In this example, runs with PBE in VASP 6.6.1 are made at different settings of pressure until the volume per atom of KLaHf2O6 (Fm-3m) lies within 0.040 Å³ of 13.247 Å³. Calculations are available only at the following settings: 0, 3, 6, 9 and 12 GPa.

At 9 GPa, the starting point, the result is 13.407 Å³. The value so far is too high. Since pressure lowers the volume per atom, the next setting is 12 GPa, which gives 13.219 Å³. This is within the tolerance, so the search ends.